So, for C (R-3m): which biaxial strain in the (0001) plane brings its strain normal to the plane to 0.43 %, to within 0.06 %? We'll work it out with LDA, using CP2K. Keep in mind that the choices are -2, -1, +1 and +2 %. We can't do a run at any other setting.

Starting at -1 %, we get -0.54 %.

That's too low, and from one run we can't tell which way to go, so we try -2 %. It gives -0.76 %.

That step took us further off, so we switch sides and try +1 %. It gives 0.14 %.

If you draw a straight line through the last two points, it reaches the target near +2.0 %. So we go to +2 %, the closest available, and get 0.43 %.

This result meets the target within the tolerance, and with four runs made, we're finished.